The question is which of 12 crystals with the zinc-blende structure has a Young's modulus of 325.3 GPa, within 4.0 GPa. We calculate the Young's modulus with PET-MAD-S 1.6 in UPET, one candidate at a time.

So before starting, here is the volume per atom of each candidate, as found in earlier calculations.

```
candidate,volume per atom (Å³)
AlAs,22.93
AlSb,29.56
AgSe,25.67
CdS,25.37
InBi,38.41
ZrC,16.44
MgO,11.90
AlN,10.44
GaP,20.22
HgSe,29.81
SiGe,21.41
CdO,16.24
```

Earlier results for crystals with the zinc-blende structure show that those with a larger volume per atom mostly have a lower Young's modulus. That gives us a way to choose the next candidate.

1. First we calculate SiGe. The result is 118.3 GPa.
2. We're under the target, so the next candidate should have a smaller volume per atom. AlN has 10.44 Å³, and it comes out at 323.0 GPa.

Since the result is within the tolerance of the target value, this is the crystal we wanted.